Candidates among crystals that contain sulfur for a chosen volume per atom

Among 12 crystals that contain sulfur, one with a volume per atom of 20.196 Å³ (tolerance 0.300 Å³) is sought. The volume per atom is calculated candidate by candidate using PET-MAD-S 1.6 in UPET 0.3.1. The table below gives the known mean atomic mass of every candidate.

| candidate | structure | mean atomic mass (u) |
|---|---|---|
| Cd3Se2S | Immm | 88 |
| HfW2SnS8 | C2/m | 77 |
| LiMg2GaS4 | I-42m | 32 |
| ZnCu2GeS4 | P1 | 49 |
| ZnCuS2 | P3m1 | 48 |
| AlAuS3 | Cc | 64 |
| Ta2NbWS8 | P-1 | 75 |
| Cd5TeS4 | R-3m | 82 |
| Pb3SeS2 | I4/mmm | 127 |
| Zn2Hg3PbS6 | P3m1 | 94 |
| Nb2S5 | Cmmm | 49 |
| LiGaS2 | P3m1 | 35 |

In earlier results for crystals that contain sulfur, those with a higher mean atomic mass have mostly had a larger volume per atom. This trend, which holds for crystals that contain sulfur, is used to guide the choice.

The search starts with Nb2S5, which gives 24.876 Å³. The result exceeds the target, so a crystal with a lower mean atomic mass is needed. LiGaS2, with 35 u, gives 19.996 Å³. This is the crystal being sought, so the search ends here.